Comparing crystals that contain selenium against a target band gap

The aim is to find, among 13 crystals that contain selenium, a crystal with a band gap of 1.02 eV within 0.10 eV. Candidates are calculated one after another with HSE06@PBE in GPAW. The structures used here come from an earlier relaxation with PBEsol.

The known values of the mean atomic mass for all candidates are as follows.

```
candidate,structure,mean atomic mass (u)
Na8SeO3,Pm-3m,25.9
Pb2TeSe,R-3m,155.2
Mg3CdTe3Se,Pmm2,80.9
NaLiBi2Se4,P4mm,95.5
ZnCd3Se4,Cm,89.8
Cd2HgSeS2,Imm2,94.8
Mg3Zn3Te2Se4,Cm,70.0
GaTlTeSe,Ima2,120.2
Mg2HgSe2S,I-4m2,73.2
CaSeO4,P6_222,30.5
TlBiTeSe,C2/m,155.0
Zr2HfSnSe8,I-4,92.6
HgAl2Se4,I-4,81.5
```

Earlier results for crystals that contain selenium show that those with a higher mean atomic mass mostly have a smaller band gap. This guides the choice of candidates.

1. We start with Mg3Zn3Te2Se4, which gives 2.44 eV.
2. Too high. A higher mean atomic mass should help, so NaLiBi2Se4 (95.5 u) comes next and yields 0.46 eV.
3. A linear estimate based on the last two results points to a mean atomic mass of about 88.3 u, and ZnCd3Se4, the nearest remaining candidate at 89.8 u, yields 1.56 eV.
4. This is too high, so a crystal with a higher mean atomic mass is tried next: Cd2HgSeS2, whose mean atomic mass is 94.8 u. It gives 1.13 eV.

The search ends here without a match. From the results so far and the rule that guided the search, the wanted crystal should have a mean atomic mass between 94.8 u and 95.5 u, but none of the untried candidates falls in that range. The closest result came from Cd2HgSeS2, at 1.13 eV.